At which biaxial strain in the (001) plane does the density of BiSb3Te3Se3 (R3m) reach 6.669 g/cm³, within 0.006 g/cm³? We answer this with MACE-MPA-0+D3(BJ) calculations in MACE. Runs are only possible at the settings 0, +0.8, +1.6 and +2.4 %.

The search begins at +0.8 %, with a result of 6.718 g/cm³.

Stretching a crystal usually lowers its density. With the value so far too high, the search continues at +1.6 %, which yields 6.686 g/cm³.

A straight line through the two latest runs hits the target near +2.03 %, so the next run is at +2.4 %. It gives 6.657 g/cm³.

Between +1.6 % and +2.4 % there is no further setting, and the target 6.669 g/cm³ lies between their results. Neither is within the tolerance. The closest result is 6.657 g/cm³, from +2.4 %. Interpolating linearly, the target would be met at about +2.07 %.

For reference, the runs described above are listed here in order of execution.

| strain (%) | density (g/cm³) |
|---|---|
| 0.8 | 6.718 |
| 1.6 | 6.686 |
| 2.4 | 6.657 |